Target: a lattice parameter a of 3.20 Å ± 0.01 Å for Si2GeSnC2 (Imm2). The setting varied is pressure, and each run is an LAK calculation in VASP 6.6.1. The available settings are limited to 0, 3, 6 and 9 GPa.

A first calculation at 0 GPa returns 3.23 Å.

The value so far is too high. Since pressure usually shortens the lattice parameters, the next run used 3 GPa, which gave 3.20 Å. At 3 GPa, with 3.20 Å, the target of 3.20 Å is met. The search took two runs.